**Identifying crystals that contain rhodium with a target Fermi velocity**

Which of 9 crystals that contain rhodium has a Fermi velocity of 5.732 ×10⁵ m/s, within 0.200 ×10⁵ m/s? To answer this, the Fermi velocity is calculated candidate by candidate at the AM05 level using VASP 6.6.1.

The table below gives the volume per atom of each candidate, taken from previous calculations.

<table>
<tr><th>candidate</th><th>structure</th><th>volume per atom (Å³)</th></tr>
<tr><td>PdRh</td><td>P4/mmm</td><td>13.9</td></tr>
<tr><td>MnGaRh2</td><td>Heusler</td><td>13.2</td></tr>
<tr><td>TiAlCuRh</td><td>F-43m</td><td>13.6</td></tr>
<tr><td>PdRhO2</td><td>R-3m</td><td>11.8</td></tr>
<tr><td>HfRh3</td><td>Cu3Au type</td><td>14.6</td></tr>
<tr><td>InCuAgRh</td><td>Pmmm</td><td>15.2</td></tr>
<tr><td>ThRh</td><td>Cmcm</td><td>22.3</td></tr>
<tr><td>MnRh2Ge</td><td>Heusler</td><td>13.4</td></tr>
<tr><td>In2Rh</td><td>P4/mmm</td><td>20.8</td></tr>
</table>

Earlier results for crystals that contain rhodium indicate that those with a larger volume per atom mostly also have a higher Fermi velocity, and this trend guides the choice of candidates. The search starts with MnGaRh2, yielding 2.171 ×10⁵ m/s. The result is below the target, so ThRh, with a larger volume per atom of 22.3 Å³, is calculated next and gives 5.697 ×10⁵ m/s. The target is reproduced within the tolerance, and this crystal is accordingly selected.